Which of 10 crystals that contain tellurium has a minimum direct gap of 2.796 eV, within 0.090 eV? Candidates are calculated one by one with mBJ in VASP. Geometries were taken from PBEsol relaxations done before these calculations. Known in advance, the mean atomic mass of each candidate is listed below:

| candidate | structure | mean atomic mass (u) |
|---|---|---|
| Pb4Te3Se | Pm-3m | 161 |
| MgTeO4 | Cmcm | 36 |
| Mg2CdHgTe4 | Cm | 109 |
| HfTeO4 | Cmmm | 62 |
| Cd2TeSe | P3m1 | 108 |
| Mg4TeSe2S | Pmm2 | 52 |
| Na2Sb2TeSe3 | Pm | 82 |
| LuTlTe2 | I4/mcm | 159 |
| Mg3TeSe2 | P3m1 | 60 |
| Pb4TeSe3 | C2/m | 149 |

Earlier results for crystals that contain tellurium show that a higher mean atomic mass mostly goes with a smaller minimum direct gap. This guides the choice.

The first candidate is Mg4TeSe2S. Its minimum direct gap comes out as 3.165 eV. Too high. A crystal with a higher mean atomic mass comes next: HfTeO4, at 62 u. It gives 2.557 eV. Linear estimate from the last two results: a mean atomic mass near 58 u. Of the remaining candidates, Mg3TeSe2, at 60 u, comes nearest. Result: 2.854 eV. Done in three runs: this crystal is the one that was looked for.